**Picking one of the films with (001) faces by its work function**

The goal is to find which of 9 films with (001) faces has a work function of 3.89 eV, within 0.08 eV. The work function is calculated with rev-vdW-DF2 in CP2K 2026.2, one candidate at a time. Earlier calculations provide the mean nearest-neighbour distance of all candidates. These values are listed below.

```
candidate	crystal structure	film	mean nearest-neighbour distance (Å)
WMo2(001)	Fmmm	13.4 Å	2.6863
RuGe(001)	P2_13	7.3 Å	2.4861
VPt2(001)	Immm	4.2 Å	2.7229
HgPbS2(001)	–	12 Å, Hg at the surface	2.8237
Cu4PbSb(001)	–	12 Å, Pb at the surface	2.6286
ScN(001)	rock salt	13.6 Å	2.2089
ZrTi2N3(001)	Immm	9.3 Å	2.1044
HfTa2C3(001)	I4/mmm	20.2 Å	2.1976
Zr2N(001)	rutile	4.9 Å	2.1339
```

Earlier results for films with (001) faces show a trend. Those with a larger mean nearest-neighbour distance mostly have a larger work function. We use this to guide the choice.

For the first run, I chose Zr2N(001). Its calculated work function is 3.52 eV.

This result is too low. So the next candidate should have a larger mean nearest-neighbour distance. I chose ScN(001), with a mean nearest-neighbour distance of 2.2089 Å. It gives 3.82 eV.

The target of 3.89 eV is met within the tolerance. The search over crystals took two runs.